The goal is a mean nearest-neighbour distance of 2.475 Å for Fe2GeSn (P-6m2), within 0.003 Å, by adjusting the share of Ge replaced by Si. The runs below were done with PET-OMat-S in UPET. Runs can be set up at 0, 33.3, 66.7 and 100 %, but not at any setting other than these.

At 33.3 % the result is 2.498 Å. Since the result is too high and a single run cannot tell the direction, I checked 0 % as well. The result there is 2.527 Å.

A straight line through the last two runs reaches the target at about 60 %. The nearest available setting is 66.7 %, which gives 2.475 Å. That falls within the tolerance around the target, which ends the search.